For BeSe (zinc blende), we look for the pressure giving a density of 4.375 g/cm³, accepting results within 0.030 g/cm³. The calculations use PET-OMat-S in UPET 0.3.1. No intermediate settings are available, as runs are limited to 0, 3, 6 and 12 GPa.

At 0 GPa, the initial run yields 4.206 g/cm³. Because pressure raises the density and the current value is too low, the workflow selects 3 GPa as the next setting. It returns 4.366 g/cm³. That is within the tolerance of the target value, and no further runs are needed.